Effective electron mass of ZrSi3O8 (Fmm2) as a function of biaxial strain in the (100) plane

For ZrSi3O8 (Fmm2), we look for the biaxial strain in the (100) plane that brings the effective electron mass to 0.69 mₑ, to within 0.01 mₑ, using PBEsol calculations in VASP. For this, the options are -1.5, 0, +1.5 and +3 %, with nothing outside that list.

The first run, at 0 %, gives 0.74 mₑ. Since the result is above the target and one run cannot show the way, the next run is at +1.5 %. It comes out at 0.81 mₑ. A linear estimate from the last two runs points to about −1.1 %. The closest setting we can use is −1.5 %, and it gives 0.69 mₑ. So the answer is −1.5 %, with a result of 0.69 mₑ. It took three runs to get there.

Below is a summary of all runs, in the same order in which they were carried out.

| strain (%) | electron mass (mₑ) |
|---|---|
| 0 | 0.74 |
| 1.5 | 0.81 |
| −1.5 | 0.69 |